The aim was to find the biaxial strain in the (001) plane that brings the mean nearest-neighbour distance of LiAg3O2 (Ibam) to 2.064 Å, within a tolerance of 0.001 Å, on the basis of SevenNet-l3i5+D3(BJ) calculations carried out in SevenNet. Runs can be carried out only at -1, 0, +1 and +2 %, with no intermediate settings.

At 0 %, the initial run returns 2.071 Å. With the current value too high, the choice of the next setting follows from the fact that stretching a crystal usually moves its atoms apart. Accordingly, -1 % is calculated next and yields 2.064 Å. The result lies close enough to 2.064 Å to fall within the tolerance, and no further runs are needed.